# Finding the strain along [100] under uniaxial stress at which CoPdSi2 (P2_1) reaches a target transverse strain

At which strain along [100] under uniaxial stress does the transverse strain of CoPdSi2 (P2_1) reach 0.8 %, within 0.1 %? We answer this with r2SCAN calculations in VASP. Keep in mind that runs exist for -2.4, -1.2, +1.2 and +2.4 % only.

Our first run is at +2.4 %. The result is -0.9 %. The current value is too low. We know that a crystal that is stretched in one direction usually shrinks across it. That points to +1.2 % as the next setting, and it gives -0.5 %.

Fitting a straight line through the last two runs gives about -2.7 % for the target. The next run is therefore at -2.4 %, the nearest available setting, and gives 1.0 %. With the target bracketed by -2.4 % and +1.2 %, the next setting is -1.2 %. It gives 0.5 %. No setting reaches the target. The neighbouring settings -2.4 % and -1.2 % give results on either side of 0.8 %, but neither is within the tolerance. The closest is -2.4 %, with 1.0 %. A straight line between the two results reaches 0.8 % at about -1.9 %.